Screening crystals that contain phosphorus for a chosen Debye temperature

Goal: among 8 crystals that contain phosphorus, a crystal with a Debye temperature of 398 K (within 4 K). Each candidate was run singly with PET-OMat-S in UPET 0.3.1. Earlier calculations had given the mean nearest-neighbour distance for every candidate. These values are listed below.

```
candidate,structure,mean nearest-neighbour distance (Å)
Ga3In3SbAsP4,Pm,2.4888
Al3InSbAsP2,Pmm2,2.4749
Ga4InP5,R3m,2.3961
LiLaGeP2,Pmmm,2.6235
Al2Ga4As3P3,Pm,2.4079
Ta2NbPO10,Cm,1.7961
Al2In3P5,I-4m2,2.4829
Rb3GaP2,C2/c,2.8170
```

For crystals that contain phosphorus, earlier results showed mean nearest-neighbour distance and Debye temperature moving in opposite directions: where the mean nearest-neighbour distance was larger, the Debye temperature was mostly lower. The candidates were chosen accordingly. The first crystal calculated was Al3InSbAsP2, with a result of 341 K. Since the value was too low, the next candidate needed a smaller mean nearest-neighbour distance. Ga4InP5, at 2.3961 Å, was run and gave 383 K. Too low, so a crystal with a smaller mean nearest-neighbour distance was taken next: Ta2NbPO10 (mean nearest-neighbour distance 1.7961 Å). It gave 478 K. The search ended without a match. The results so far and the rule guiding the search indicated that the wanted crystal should have a mean nearest-neighbour distance between 1.7961 Å and 2.3961 Å, but none of the untried candidates fell in that range. The closest result was that of Ga4InP5, at 383 K.